### Pressure as a means to set the Fermi velocity of ScAl3 (Cu3Au type)

The question is at which pressure the Fermi velocity of ScAl3 (Cu3Au type) reaches 7.24 ×10⁵ m/s, within 0.06 ×10⁵ m/s. Calculations with PBE in GPAW 26.7.0 answer it. The available runs are limited to 0, 5, 10, 15 and 20 GPa.

A first run is made at 10 GPa. The result is 8.19 ×10⁵ m/s. The result is too high, but one run cannot show which way to move. A second run at 15 GPa gives 8.38 ×10⁵ m/s.

The value moved away from the target. So the next run is at 5 GPa, on the other side. It gives 7.79 ×10⁵ m/s. A straight line through the last two runs reaches the target at about -4.3 GPa. The nearest setting available is 0 GPa. It gives 7.28 ×10⁵ m/s. With this, the target is reached. Four runs were needed in total.

The following table gives every run in this section, in the order in which it was carried out.

```
pressure (GPa)  mean Fermi velocity (×10⁵ m/s)
10                                        8.19
15                                        8.38
5                                         7.79
0                                         7.28
```